Screening films that contain phosphorus for a target electron affinity

We look among 10 films that contain phosphorus for one with an electron affinity of 3.27 eV, within 0.06 eV. The candidates are calculated one after the other with HSE06@PBE, using GPAW. The geometries were not relaxed with the method used here but beforehand with PBEsol.

The table below lists the band gap of each candidate, taken from earlier calculations.

```
candidate             crystal structure                    film  band gap (eV)
GaIn2P3(100)                      I-4m2                   6.1 Å           1.01
In2AsP(110)                       I-42d                   8.5 Å           1.65
Al3In3SbAs3P2(10-10)               P31m                   6.2 Å           1.47
AlGaSbP(11-20)                      R3m                   4.1 Å           2.31
Ag3PS4(100)                      Pmn2_1                   3.8 Å           2.95
AlGaAsP(11-20)                        –  8 Å, As at the surface           1.73
Al2AsP(11-20)                      P3m1                  15.7 Å           2.26
Ga4SbAsP2(010)                       Cm                   8.0 Å           1.57
Li4PC2N3(110)                      Amm2                   6.0 Å           3.75
BeSiP2(11-20)                       R3m                  10.8 Å           0.83
```

For films that contain phosphorus, previous results indicate that the electron affinity is mostly smaller where the band gap is larger. The search makes use of this when choosing the next crystal.

1. For the first candidate, Li4PC2N3(110), the electron affinity comes out at 1.55 eV.
2. Since the value falls short of the target, the next candidate should have a smaller band gap. This is Al2AsP(11-20), at 2.26 eV, which yields 3.57 eV.
3. From the last two results, a straight line suggests a band gap of about 2.48 eV. The remaining candidate closest to this is AlGaSbP(11-20) (2.31 eV), giving 3.39 eV.
4. As the result lies above the target, the next choice is Ag3PS4(100), with a larger band gap of 2.95 eV. It gives 3.10 eV.

At this point the search stops. To fit, a crystal would need a band gap somewhere between 2.31 eV and 2.95 eV, as the rule behind the search and the values obtained so far suggest. None of the untried candidates has a band gap in that interval. The nearest value was 3.39 eV, for AlGaSbP(11-20).